We calculate the band gap of 8 films with (010) faces one after another, with PBEsol in the unnamed code, until one lands within 0.10 eV of 2.39 eV. Each candidate already has a calculated mean nearest-neighbour distance. The values are these:

| candidate | crystal structure | film | mean nearest-neighbour distance (Å) |
|---|---|---|---|
| AlCu3(010) | P2_1/m | 5.4 Å | 2.4249 |
| PdSe2(010) | Pa-3 | 9.5 Å | 2.4505 |
| TaNbO5(010) | P2_1/m | 7.7 Å | 1.8627 |
| AuSn4(010) | Ccce | 17.6 Å | 2.8370 |
| In2Ag3BiO6(010) | C2/m | 10.2 Å | 2.0777 |
| NbGaO4(010) | Cmmm | 13.4 Å | 1.9414 |
| KClO3(010) | P2_1/m | 14.0 Å | 1.7447 |
| NiCu2Pt(010) | C2/m | 7.9 Å | 2.4656 |

Earlier results on films with (010) faces guide the selection. Where the mean nearest-neighbour distance is larger, the band gap is mostly smaller.

For AuSn4(010), the first candidate, the calculation gives 0.00 eV. Since the value is too low, we choose AlCu3(010), whose mean nearest-neighbour distance is smaller at 2.4249 Å. Its result is 0.00 eV. The result stays under the target. The next candidate, NbGaO4(010), has a smaller mean nearest-neighbour distance (1.9414 Å) and gives 1.89 eV. By a straight line through the last two results, the target lies near a mean nearest-neighbour distance of 1.8135 Å. Closest among those left is TaNbO5(010) with 1.8627 Å, and it gives 2.44 eV. That is within the tolerance, so this crystal is the one sought. The search stops here.